**Screening crystals of four elements for a target maximum zone-centre phonon frequency without LO shift**

Task: find which of 12 crystals of four elements has a maximum zone-centre phonon frequency without LO shift of 313.01 cm⁻¹, within 20.00 cm⁻¹. The maximum zone-centre phonon frequency without LO shift is calculated for one candidate at a time, with PBE in GPAW 26.7.0.

The table lists the mean nearest-neighbour distance for each candidate, from earlier calculations.

```
candidate           mean nearest-neighbour distance (Å)
Li3LaAsP (P3m1)                                   2.671
HfNbCN (P4/mmm)                                   2.251
Rb2Na2Se3S3 (Cm)                                  2.635
BaNaIn3P4 (P-43m)                                 2.691
In3SbAsP (Imm2)                                   2.674
SnPb2TeS2 (P3m1)                                  3.003
CdHg2Te2S (P3m1)                                  2.733
SrTi2SnO6 (Fm-3m)                                 2.136
Ca2GaCuSe4 (I-42m)                                2.574
SnPbSeS (Pmm2)                                    2.883
AlGa2Sb2As (P3m1)                                 2.588
LiScCoH5 (P4/nmm)                                 1.723
```

Guide for the choice: among crystals of four elements, a larger mean nearest-neighbour distance has mostly come with a lower maximum zone-centre phonon frequency without LO shift in earlier results.

Start: LiScCoH5, with a maximum zone-centre phonon frequency without LO shift of 1816.17 cm⁻¹.

Too high. Next is a crystal with a larger mean nearest-neighbour distance: SnPbSeS, at 2.883 Å. It gives 158.60 cm⁻¹.

By a straight line through the last two results, the target lies near 2.775 Å in mean nearest-neighbour distance. CdHg2Te2S is closest at 2.733 Å. It gives 224.47 cm⁻¹.

Linear estimate from the last two results: mean nearest-neighbour distance near 2.531 Å. Closest remaining candidate: Ca2GaCuSe4, at 2.574 Å. Result: 230.12 cm⁻¹.

The value falls short. A crystal with a smaller mean nearest-neighbour distance should help. HfNbCN, at 2.251 Å, gives 586.51 cm⁻¹.

The search ends here without a match. The expected mean nearest-neighbour distance lies between 2.251 Å and 2.574 Å. This follows from the data collected and the rule used to pick candidates. The untried candidates all lie outside this range. Ca2GaCuSe4 came closest, with 230.12 cm⁻¹.